For BaCd2S3 (Cmmm), the pressure is sought at which the lattice parameter b equals 15.02 Å to within 0.01 Å. The runs are done with PBEsol in VASP. Runs are available only at 0, 1, 2 and 4 GPa.

At 0 GPa, the first result is 15.11 Å.

It is known that pressure usually shortens the lattice parameters. The value so far being too high, 2 GPa was chosen next and gave 15.06 Å.

A linear estimate points to roughly 3.6 GPa, so the next run is at the nearest setting, 4 GPa. It gives 14.99 Å.

The target of 15.02 Å falls between the results of the neighbouring settings 2 GPa and 4 GPa. No setting lies between them, and neither result is within the tolerance. 4 GPa gives the closest value, 14.99 Å. Linear interpolation estimates the crossing at about 3.1 GPa.